At which biaxial strain in the (11-20) plane does the in-plane stress of Si6SnC7 (R3m) reach 3.98 GPa, within 0.90 GPa? Calculations with MACE-MPA-0 in MACE are used to find it. The choice of setting is restricted to -2, -1, +1 and +2 %.

The first run, at -1 %, gives -4.76 GPa.

More stretching needs more tensile stress. With the value too low, +1 % is the next setting, and it yields 4.50 GPa. That meets the target of 3.98 GPa. Search complete.